I looked for the biaxial strain in the (001) plane that gives Rh (fcc) an in-plane stress of 3.1 GPa, allowing 0.7 GPa either way. The calculations use PBEsol in the unnamed plane-wave code. The available runs cover -1.5, -0.75, +0.75 and +1.5 % and nothing in between.

At -0.75 % the result is -3.8 GPa.

With the value too low, I used what is known from physics: more stretching needs more tensile stress. That pointed me to +0.75 %, and the run gave 3.5 GPa. That is within the tolerance, so I ended the search here after two runs.